The search described here concerns the share of S replaced by Se at which the volume per atom of PbSnS2 (Pmm2) attains 24.794 Å³, allowing a deviation of 0.100 Å³. It relies on calculations with PET-OMAD-S, run in UPET 0.3.1. Only the settings 0, 25, 50, 75 and 100 % are accessible to calculation.

The search begins at 100 %, where the result is 27.525 Å³. The search began at the edge of the range of settings, where the computed value proved too high. All remaining candidates lie on a single side, and among them 50 % is examined next, with a result of 26.306 Å³. Since the previous change was in the right direction but too small, the setting is advanced to 25 %, where the result is 25.548 Å³. The last two runs, joined by a straight line, indicate the target at roughly 0 %. The closest setting that can be used is 0 %, where the result is 24.847 Å³. This value lies within the tolerance, and the search concludes.

The table that follows lists each run in the order in which it was made.

```
share replaced (%)  volume per atom (Å³)
100                               27.525
50                                26.306
25                                25.548
0                                 24.847
```